I looked for the thickness of a film with (100) faces at which the band gap of SrO2 (Cmcm) comes to 1.918 eV, within 0.002 eV, using EV93 in VASP. The structures used here were relaxed beforehand with HSE06. Settings other than 5.2, 7.7, 10.3 and 12.9 Å cannot be run.

The first setting is 5.2 Å. The result is 1.817 eV.

With the first run at the limit of the range giving a value that was too low, every remaining setting lies on one side of it. Next in line was 10.3 Å, which gave 1.923 eV.

The target lies between the results at 5.2 Å and 10.3 Å, so the next run is at 7.7 Å, between them. It gives 1.917 eV.

That is close enough to 1.918 eV, so no further runs are needed.